The aim was to find the biaxial strain in the (0001) plane at which the maximum zone-centre phonon frequency without LO shift of Zn2SeS (P3m1) reached 440.2 cm⁻¹, within 0.7 cm⁻¹. Calculations with Stillinger-Weber in LAMMPS 22 Jul 2025 were used to answer this. Calculations could be carried out only at -1, 0, +1 and +2 %.

Starting at 0 %, the calculated value was 445.6 cm⁻¹.

The result was too high. With only one point, the direction was unknown, so +2 % was tried next, and it gave 435.2 cm⁻¹.

The last two runs, joined by a straight line, pointed to about +1.0 %. At +1 %, the closest available setting, the result was 440.6 cm⁻¹.

The tolerance was met at this point, and the search ended.